For ZrSnSe2S2 (P-4), the question is which pressure yields a minimum direct gap of 1.20 eV, within 0.02 eV. The answer is sought through r2SCAN calculations performed with GPAW 26.7.0. Only the settings 0, 1.5, 3, 4.5 and 6 GPa are accessible to the calculations.

Starting at 0 GPa, the value obtained is 1.47 eV. An extreme setting was used for the first run, and the resulting value exceeded the target. The remaining settings all lie on one side of it. Of these, 3 GPa came next and gave 1.26 eV. A linear estimate from the last two results places the target near 3.9 GPa. At 4.5 GPa, the closest setting available, the value is 1.20 eV. The value is sufficiently close to the target of 1.20 eV, and the search is complete after three runs.